Which of 12 crystals that contain lead has a maximum zone-centre phonon frequency without LO shift of 116.14 cm⁻¹, to within 20.00 cm⁻¹? The maximum zone-centre phonon frequency without LO shift is calculated for one candidate at a time, with SevenNet-0 in SevenNet.

We already know the mean atomic mass of all the candidates. The values are listed below.

```
candidate             structure  mean atomic mass (u)
LaPb2BiO6                P4/mmm                 85.83
Ba4ZrHfPb2O12            P4/mmm                 71.27
HfAl2PbO6                   R32                 53.56
SnPb3Te3Se               P4/mmm                150.26
CoRePb2O6                  I4/m                 75.55
Fe3Co3Pb2C2                Pmmm                 78.28
Sr2ZrPbO6                  P4mm                 56.97
PbZrO3         cubic perovskite                 69.28
BaPbI2F2                   R-3m                106.05
ZnPb2Te3                  P-3m1                143.76
YPbPS                    P4/mmm                 89.78
Sr2RuPbO6                P4/mmm                 57.95
```

For crystals that contain lead, previous calculations suggest that as the mean atomic mass rises, the maximum zone-centre phonon frequency without LO shift tends to fall. We choose the next candidate on that basis.

The first candidate is Sr2RuPbO6, whose maximum zone-centre phonon frequency without LO shift comes out at 661.51 cm⁻¹. The result is above the target, so we move to a crystal with a higher mean atomic mass. We choose BaPbI2F2 (106.05 u), which gives 215.52 cm⁻¹. The value lies above the target, and the next choice is therefore ZnPb2Te3, with a higher mean atomic mass of 143.76 u. Its result is 120.92 cm⁻¹. That matches the target of 116.14 cm⁻¹ within the tolerance, and the search is complete after three runs.